## Finding the biaxial strain in the (001) plane that gives Nb (bcc) a desired in-plane stress

For Nb (bcc), we searched for the biaxial strain in the (001) plane that brings the in-plane stress to -3.8 GPa, allowing a deviation of 0.3 GPa, using PBE as implemented in Quantum ESPRESSO. Runs are available at -1.5, -0.75, +0.75 and +1.5 % and at no other settings.

Beginning at +0.75 %, we find 1.6 GPa. The value so far is too high. Since more stretching needs more tensile stress, the next run moved to -1.5 %, which gave -3.7 GPa. This is close enough to -3.8 GPa to satisfy the tolerance, and the search stops at this point.